Finding the strain along [100] under uniaxial stress that gives FeSi2 (P4/mmm) a chosen volume per atom

What strain along [100] under uniaxial stress brings the volume per atom of FeSi2 (P4/mmm) to 12.754 Å³? We accept anything within 0.010 Å³ and find it with PBE calculations in GPAW 26.7.0. The settings we can run are -1.5, -0.75, 0, +0.75 and +1.5 %, and those are the only ones available to us.

First we try 0 %. The result is 12.635 Å³. Here the physics tells us where to go: stretching a crystal usually gives it more volume. Our value is too low, so we step to +1.5 % and get 12.755 Å³. This is close enough to 12.754 Å³, and we can stop after two runs. Between the runs, we can interpolate: exactly 12.754 Å³ would come at about +1.487 %.